Target density of states near the Fermi level: a search among crystals of space group P-3m1

Among 9 crystals of space group P-3m1, we look for one whose density of states near the Fermi level lies within 0.020 states/eV per atom of 0.210 states/eV per atom. The calculations use GPAW at the rSCAN level, one candidate at a time. These calculations start from structures that had already been relaxed with r2SCAN.

Below, the candidates are listed together with their mean atomic mass, which is known beforehand.

\begin{tabular}{lr}
\hline
candidate & mean atomic mass (u) \\
\hline
CoCuSn2 & 90.0 \\
Al3NiRu2 & 57.0 \\
Al3NiRh2 & 57.6 \\
CoAuSn2 & 123.3 \\
CoAgSn2 & 101.1 \\
CoPdSn2 & 100.7 \\
Al3AsP2 & 36.3 \\
Si2Sn & 58.3 \\
Al3NiCu2 & 44.5 \\
\hline
\end{tabular}

Among crystals of space group P-3m1, a higher mean atomic mass has mostly gone with a higher density of states near the Fermi level in earlier results. The search uses this to decide which candidate to try.

For the first candidate, CoPdSn2, the result is 0.538 states/eV per atom. The result lies above the target. We therefore move to a lower mean atomic mass and try Al3NiCu2 (44.5 u), which gives 0.181 states/eV per atom. Drawing a straight line through the two most recent results points to a mean atomic mass near 49.1 u. We therefore try Al3NiRu2 (57.0 u) and obtain 0.220 states/eV per atom. As this falls within the tolerance, the search ends with this crystal after three runs.